Among 8 crystals of space group I-4, we search for one with a minimum direct gap of 3.275 eV within 0.100 eV. Candidates are computed one by one using PBEsol in VASP.

From earlier calculations, the volume per atom of every candidate is already known and is given in the following table.

| candidate | volume per atom (Å³) |
|---|---|
| LiCdPS4 | 22.94 |
| TlAsO4 | 17.97 |
| Li2ZnSiS4 | 19.06 |
| MgAg2SiSe4 | 24.51 |
| BaLiAgGeSe4 | 25.36 |
| MgAg2SiS4 | 21.04 |
| GaInAg2Te4 | 31.39 |
| MgAg2SiTe4 | 30.37 |

Within crystals of space group I-4, previous results link a larger volume per atom mostly to a smaller minimum direct gap. The next candidate is chosen with this in mind.

First in line is MgAg2SiTe4, with a minimum direct gap of 0.825 eV.

Next is Li2ZnSiS4, whose volume per atom of 19.06 Å³ is smaller. Its result is 3.331 eV.

With this, the crystal sought is found after two runs.